Goal: a density of 3.24 g/cm³ for B3PN2 (Imm2), within 0.01 g/cm³, by adjusting the biaxial strain in the (100) plane. Calculations: PBEsol, Quantum ESPRESSO. I have 0, +1.2, +2.4 and +3.6 % to choose from when setting up runs, and nothing in between.

I began with 0 % and got 3.31 g/cm³.

The result so far is too high. Since stretching a crystal usually lowers its density, I moved to +1.2 %, which gives 3.24 g/cm³. That is within the tolerance, so the search ends here.